Target: a lattice parameter b of 3.776 Å for Si7Ge8C (Cm), with a tolerance of 0.004 Å. The setting to vary is the pressure, and the calculations use MS2 in GPAW. We can only run the calculations at 0, 2, 4 and 6 GPa.

We start at 0 GPa and get 3.829 Å.

The value so far is too high. Since pressure usually shortens the lattice parameters, we move to 4 GPa, which gives 3.777 Å. This is within the tolerance, so the search ends here.